Calculations with WC in SIESTA 5.4.2 were used to find the share of Zn replaced by Ga at which Zn4SeS3 (Pm) attains a lattice parameter b of 3.865 Å, within 0.007 Å. Runs are restricted to the settings 0, 6.25, 12.5 and 25 %.

The search was begun at 25 %, where 4.002 Å was obtained.
With the first run placed at the end of the range and its value found to be too high, the settings on one side were excluded. The calculation at 12.5 % followed and gave 3.912 Å.
A linear estimate from the last two runs places the target near 6.0 %. The run was made at 6.25 %, the closest setting available, and gave 3.888 Å.
According to a straight line through the two latest results, the target lies at about 0.3 %. At 0 %, the nearest possible setting, 3.865 Å was obtained.
This result is within the tolerance, so the search was concluded.